Finding a crystal with a specified maximum zone-centre phonon frequency without LO shift among crystals of space group R3

The question is which of 10 crystals of space group R3 has a maximum zone-centre phonon frequency without LO shift of 517.0 cm⁻¹, within 10.0 cm⁻¹. The maximum zone-centre phonon frequency without LO shift is calculated for one candidate at a time with PET-OMat-S in UPET. From earlier calculations, mean nearest-neighbour distance is available for every candidate and is given in the table below.

```
candidate,mean nearest-neighbour distance (Å)
YFeBi2O6,2.137
Li7VO6,1.909
SrMnFeAsO6,1.953
Li2NbVO6,1.872
LaFeBi2O6,2.165
HfFe2PbO6,2.050
In8AsN7,2.206
AlGa5Sb3As3,2.549
Ru4Ge3Sn,2.507
ScFeBi2O6,2.090
```

Earlier results for crystals of space group R3 indicate that those with a larger mean nearest-neighbour distance mostly have a lower maximum zone-centre phonon frequency without LO shift, and the choice was guided by this.

The search begins with ScFeBi2O6. Its maximum zone-centre phonon frequency without LO shift comes out as 631.0 cm⁻¹. To bring the result down, LaFeBi2O6 was tried, having a larger mean nearest-neighbour distance of 2.165 Å. It gives 553.8 cm⁻¹. A straight line through the last two results puts the target at a mean nearest-neighbour distance of about 2.201 Å. Of the remaining candidates, In8AsN7 comes nearest (2.206 Å), and it gives 515.6 cm⁻¹. The search therefore stops here, since this is the crystal that was sought.